The question is at which pressure the volume per atom of BaSe (rock salt) reaches 36.39 Å³, within 0.20 Å³. Calculations with PET-OMat-S in UPET 0.3.1 answer it. No runs can be made at settings other than 0, 1, 2 and 4 GPa.

A first run at 0 GPa gives 37.38 Å³.

The current value is too high. It is known that pressure lowers the volume per atom. The next setting is chosen on that basis. The run uses 2 GPa. It gives 35.54 Å³.

A linear estimate from the last two runs gives about 1.1 GPa. The closest setting available is 1 GPa. The run there gives 36.39 Å³.

This matches the target of 36.39 Å³ closely enough. The search ends.